The target is a band gap of 1.727 eV ± 0.020 eV for CdS (wurtzite). The thickness of a film with (11-20) faces is varied, and each setting is evaluated with PBEsol in VASP 6.6.1. Calculations are available only at 6.2, 8.3, 10.3 and 12.4 Å.

An initial calculation at 6.2 Å resulted in 2.039 eV. A value that was too high was obtained with the first run, which used an extreme setting. Settings on one side only are left to be tried. 8.3 Å was run next and yielded 1.870 eV. The step was too small. A run further along, at 10.3 Å, resulted in 1.730 eV. The target is thus reached at 10.3 Å, with 1.730 eV, after three runs.